Tuning the surface energy relative to the bulk and H2 of Ge (P4_32_12) by thickness of a hydrogen-capped film with (001) faces

This experiment determines, with PET-OMat-S in UPET, the thickness of a hydrogen-capped film with (001) faces at which Ge (P4_32_12) has a surface energy relative to the bulk and H2 within 0.007 J/m² of 0.240 J/m². Calculations can be carried out at the following settings only: 3.6, 5.4, 7.2 and 9 Å.

An initial run at 9 Å returns 0.368 J/m². The first run used an end setting of the range and its result was too high, so only settings on one side remain. The next is 5.4 Å, which gives 0.341 J/m². Not far enough yet. The next setting, 3.6 Å, lies further in the same direction and returns 0.236 J/m². That lies within the tolerance, and no further runs are needed.